Take TaNb2Ru9 (P4/mmm). We change its strain along [110] under uniaxial stress until the density is 12.01 g/cm³, within 0.01 g/cm³. The calculations are PBE, done in VASP. The catch is that runs exist for -2.4, -1.6, -0.8 and 0 % and for nothing in between.

First try: -1.6 %. That gives 12.05 g/cm³. The value came out too high. What we know is that stretching a crystal usually lowers its density. So -0.8 % is the sensible next step. It gives 12.01 g/cm³. That is close enough to the target. The search took two runs.